The question for CoNiSi4 (P4/mmm) is this: at which pressure does its volume per atom come to 11.955 Å³, within 0.020 Å³? Calculations with LDA in CP2K will tell us. The only settings at which we can run the calculation are 0, 1.5, 3 and 6 GPa.

Starting at 0 GPa, we obtain 12.324 Å³. To correct a value that is too high, we use the fact that pressure lowers the volume per atom. It points to 3 GPa as the next setting, for which we find 12.138 Å³. Fitting a straight line to the last two points, we expect the target at about 6.0 GPa, so the next run is at 6 GPa, the nearest available setting. It yields 11.968 Å³. That falls within the tolerance, so no further runs are needed, and the search is complete after three runs.

It is helpful to see the whole sequence at once, so the table below gives each run described above in the order in which it was carried out.

| pressure (GPa) | volume per atom (Å³) |
|---|---|
| 0 | 12.324 |
| 3 | 12.138 |
| 6 | 11.968 |